**Tuning HfSnTe2S2 (Imma) to a wanted in-plane stress by varying the biaxial strain in the (001) plane**

To find the biaxial strain in the (001) plane that brings the in-plane stress of HfSnTe2S2 (Imma) to 0.534 GPa (within 0.100 GPa), I ran a series of rev-vdW-DF2 calculations with CP2K. The settings available are -2.4, -1.2, +1.2 and +2.4 %. No other values can be run.

A first calculation at +2.4 % comes out at 1.047 GPa. At this point the result is too high. The physics helps here: more stretching needs more tensile stress. So +1.2 % is the sensible next step, and it returns 0.578 GPa. That is within the tolerance, so the search stops here.